## Setting the band gap of SrTe (rock salt) by adjusting the pressure

For SrTe (rock salt), I determine with r2SCAN calculations in GPAW the pressure at which the band gap comes to 1.928 eV within 0.010 eV. I could only run calculations at 0, 1, 2 and 4 GPa, so the answer is restricted to these settings.

The initial run at 0 GPa gives a value of 2.178 eV.
My first result, obtained at one limit of the settings, exceeded the target. With only one direction left to explore, I ran 2 GPa next and obtained 2.046 eV.
From a linear estimate based on the last two runs, I expect the target near 3.8 GPa. I run the closest available setting, 4 GPa, and obtain 1.925 eV.
The result agrees with 1.928 eV within the tolerance, which concluded the search. In total I made three runs.

For completeness, I list every run in the sequence in which it was carried out.

```
pressure (GPa)  band gap (eV)
0                       2.178
2                       2.046
4                       1.925
```